Using GPAW and r2SCAN, a series of runs was performed on NbGe2 (I4/mmm) to locate the biaxial strain in the (001) plane at which its in-plane stress equals 2.6 GPa within 0.5 GPa. The setting may take the values -1.5, -0.75, +0.75 and +1.5 % and no others.

Starting at -1.5 %, the calculation returns -5.4 GPa. So far the value is too low. It is known that more stretching needs more tensile stress. The search therefore continues with -0.75 %, and the result is -2.6 GPa. A straight line through the last two runs reaches the target at about +0.64 %. The nearest available setting, +0.75 %, gives 2.4 GPa. This agrees with the target of 2.6 GPa within the tolerance, and the search ends after three runs.

The following table gives all runs described above, in the order in which they were made.

```
strain (%)	in-plane stress (GPa)
-1.5	-5.4
-0.75	-2.6
0.75	2.4
```